Selecting from crystals with the wurtzite structure by bulk modulus

This search goes through 10 crystals with the wurtzite structure to find one whose bulk modulus is 76.7 GPa, within 2.0 GPa. Candidates are run one at a time with MACE-MPA-0 in MACE 0.3.16.

The following table gives the mean nearest-neighbour distance for each candidate, as obtained in earlier calculations.

```
candidate  mean nearest-neighbour distance (Å)
ZnO                                      2.003
GaSb                                     2.682
MgTe                                     2.817
GaP                                      2.386
CuCl                                     2.336
InAs                                     2.682
CdTe                                     2.880
SiGe                                     2.417
HgSe                                     2.720
CdSe                                     2.696
```

To choose the next candidate, the workflow relies on earlier results for crystals with the wurtzite structure: in these, a larger mean nearest-neighbour distance mostly comes with a lower bulk modulus.

The first candidate is InAs, and its bulk modulus comes out as 52.6 GPa. Too low, so we choose a smaller mean nearest-neighbour distance. The next candidate is SiGe (2.417 Å), which gives 77.2 GPa. Its result is within the tolerance, so the search stops here with this crystal as the answer.